Which pressure gives Sr3Hf2O7 (I4/mmm) a mean nearest-neighbour distance of 2.184 Å within 0.001 Å? Calculations with r2SCAN in VASP answer this. Calculations are available only at 0, 1.5, 3, 4.5 and 6 GPa.

We start at 3 GPa and obtain 2.170 Å. The current value is too low. It is known that pressure usually brings the atoms closer together. Accordingly, 1.5 GPa comes next and yields 2.177 Å.

A straight line through the last two results puts the target near 0.0 GPa. We run the nearest available setting, 0 GPa, and get 2.184 Å. That matches the target of 2.184 Å within the tolerance, and the search stops here.